The question in this part is which of 8 crystals of space group I4/mmm that contain palladium has an elastic constant C11 of 256.2 GPa, within 4.0 GPa, where the elastic constant C11 is calculated for one candidate at a time with SevenNet-0 in SevenNet 0.13.0.

The following table summarises the formation energy of each candidate as known from earlier calculations.

| candidate | formation energy (eV/atom) |
|---|---|
| Pd2Pt3 | 0.0045 |
| MgPd2Pt5 | −0.2986 |
| MnNi2Pd | −0.0828 |
| Co2PdSi6 | −0.4207 |
| Co3Pd2 | 0.0332 |
| ThPd2Ge2 | −0.8223 |
| Ni2PdPt | −0.0469 |
| CoNi2Pd | 0.0896 |

Among crystals of space group I4/mmm that contain palladium, previous results suggest that when the formation energy is higher, the elastic constant C11 is mostly higher too, so this relation was used to select candidates.

Starting with MnNi2Pd, the elastic constant C11 comes out as 165.1 GPa.

Since the result is too low, I chose a crystal with a higher formation energy next, namely Co3Pd2 (0.0332 eV/atom), and it gives 256.4 GPa.

This value is sufficiently close to the target, so this crystal is the one the search was aiming for.